Search among crystals with the rock-salt structure for a given effective electron mass

This search covers 11 crystals with the rock-salt structure. The target effective electron mass is 0.32 mₑ, within 0.01 mₑ. Candidates are calculated one after the other with r2SCAN in Quantum ESPRESSO. For each candidate, earlier calculations provide the band gap. These values are listed below.

```json
[
  {"candidate": "KF", "band gap (eV)": 6.888},
  {"candidate": "KCl", "band gap (eV)": 5.745},
  {"candidate": "LiF", "band gap (eV)": 10.456},
  {"candidate": "MgO", "band gap (eV)": 5.655},
  {"candidate": "KBr", "band gap (eV)": 4.948},
  {"candidate": "RbBr", "band gap (eV)": 4.758},
  {"candidate": "KI", "band gap (eV)": 4.545},
  {"candidate": "LiBr", "band gap (eV)": 5.799},
  {"candidate": "SrS", "band gap (eV)": 2.966},
  {"candidate": "NaCl", "band gap (eV)": 5.964},
  {"candidate": "NaBr", "band gap (eV)": 4.914}
]
```

Guide for the search: in earlier results for crystals with the rock-salt structure, the effective electron mass is mostly larger where the band gap is larger.

The first candidate, NaCl, gives 0.40 mₑ.

Too high. So the next candidate has a smaller band gap. This is NaBr, at 4.914 eV. Result: 0.32 mₑ.

It matches 0.32 mₑ within the tolerance. The search ends with this crystal.